We have 8 crystals of space group I-43m and want one with a lattice parameter a of 7.20 Å, give or take 0.04 Å. The lattice parameter a is obtained from PBE calculations in SIESTA, for one candidate after another. For each candidate the mean atomic mass is known in advance, as shown in the following table.

| candidate | mean atomic mass (u) |
|---|---|
| Na3SbS4 | 40 |
| Na3SbSe4 | 63 |
| Na3NbS4 | 36 |
| VTl3Se4 | 122 |
| Na3AsS4 | 34 |
| NbTl3Se4 | 128 |
| TaTl3Se4 | 139 |
| Na3TaS4 | 47 |

We choose with a rule drawn from earlier results for crystals of space group I-43m: a higher mean atomic mass mostly means a larger lattice parameter a. Our first choice is TaTl3Se4. Its lattice parameter a is 8.10 Å. The value exceeds the target, so we turn to a crystal with a lower mean atomic mass. For Na3SbS4, at 40 u, the result is 7.27 Å. To bring the value down, we pick Na3AsS4, whose mean atomic mass of 34 u is lower. This yields 7.14 Å. To bring the value up, we pick Na3NbS4, whose mean atomic mass of 36 u is higher. This yields 7.20 Å. So this crystal is the answer, matching 7.20 Å closely enough.